This experiment determines, with PET-OMat-S in UPET 0.3.1, the biaxial strain in the (001) plane at which TaNb7C8 (P2/m) has a density within 0.010 g/cm³ of 8.528 g/cm³. The available settings are limited to -1, 0, +1 and +2 %, and each run uses one of these.

An initial run at 0 % returns 8.440 g/cm³. At this stage the result is too low, and stretching a crystal usually lowers its density. Setting -1 % is therefore run next. It gives 8.531 g/cm³.

The value is within the tolerance, which ends the search after two runs. Interpolated between neighbouring runs, exactly 8.528 g/cm³ falls at about -0.97 %.